Among 11 phosphorus-doped crystals, one with a maximum gap near the Fermi level of 1.8 eV, within 0.1 eV, is to be found. Candidates are calculated one at a time with LDA in GPAW.

Known change in volume per atom of the candidates, from previous calculations:

| candidate | crystal structure | defect | change in volume (%) |
|---|---|---|---|
| Si7Ge | R3m | P-doped, cell of 32 atoms | -1.12 |
| SiC | R-3m | P-doped, cell of 28 atoms | -1.14 |
| C | I4/mmm | P-doped, cell of 32 atoms | 4.17 |
| Si2Ge | P3m1 | P-doped, cell of 36 atoms | -0.89 |
| CdSe | zinc blende | P-doped, cell of 32 atoms | -0.93 |
| Zn4SeS3 | P3m1 | P-doped, cell of 32 atoms | 0.03 |
| Zn8SeS7 | P3m1 | P-doped, cell of 48 atoms | 0.01 |
| GeC7 | P-43m | P-doped, cell of 64 atoms | -0.78 |
| Zn4CdSe2S3 | R3m | P-doped, cell of 30 atoms | -1.02 |
| Cd2TeSe | P-4m2 | P-doped, cell of 32 atoms | -2.16 |
| Ta2O5 | Cmmm | P-doped, cell of 28 atoms | 1.71 |

The choice was guided by earlier results for phosphorus-doped crystals: where the change in volume per atom is larger, the maximum gap near the Fermi level is mostly larger as well.

A first calculation, for P-doped SiC, gives 0.2 eV.

Below target, so the next candidate has a larger change in volume per atom: P-doped Ta2O5 at 1.71 %, giving 0.7 eV.

The result is too low, so a crystal with a larger change in volume per atom is taken next: P-doped C, with 4.17 %. It gives 1.8 eV.

This crystal is the one sought, and the search ends.